Problem: find the strain along [001] under uniaxial stress for which the calculated isotopically pure lattice thermal conductivity at 300 K of MgF2 (rutile) lies within 0.20 W/(m K) of 20.76 W/(m K). Method: PBEsol, in GPAW. Only the following settings are available for runs: -2, -1, 0, +1 and +2 %.

Starting at 0 %, we find 19.99 W/(m K). Too low, but a single point says nothing about the slope. We therefore run at -1 %, which gives 20.76 W/(m K). That is within the tolerance, and the search is complete.